Al4CoNi2Cu (Pmmm): setting the volume per atom by strain along [010] under uniaxial stress

Search log for Al4CoNi2Cu (Pmmm): which strain along [010] under uniaxial stress gives a volume per atom of 11.91 Å³, with a tolerance of 0.01 Å³? Each point is a PBEsol calculation in VASP 6.6.1. Only -2, -1, 0, +1 and +2 % are available as settings for the runs.

The search starts at -1 %, which gives 11.86 Å³. Result too low at this point. It is known that stretching a crystal usually gives it more volume. Following that, +1 % was tried and gave 11.91 Å³. This meets the tolerance. Search finished.